This search looks for the pressure that brings the lattice parameter a of Cd3Cu3P4 (P-42m) to 5.722 Å within 0.007 Å. All runs use PBE in SIESTA. Only the settings 0, 2, 4, 6 and 8 GPa were available for the runs.

Starting at 2 GPa, the calculation gives 5.811 Å.

It is known that pressure usually shortens the lattice parameters. With the current value too high, this points to 6 GPa, and the result there is 5.740 Å.

Further along in the same direction, the run at 8 GPa gives 5.706 Å.

No available setting reaches the target of 5.722 Å within the tolerance. It lies between the results for the neighbouring settings 6 GPa and 8 GPa, but neither comes close enough. The closest is 8 GPa, with 5.706 Å, and a straight line between the two results reaches 5.722 Å at about 7.1 GPa.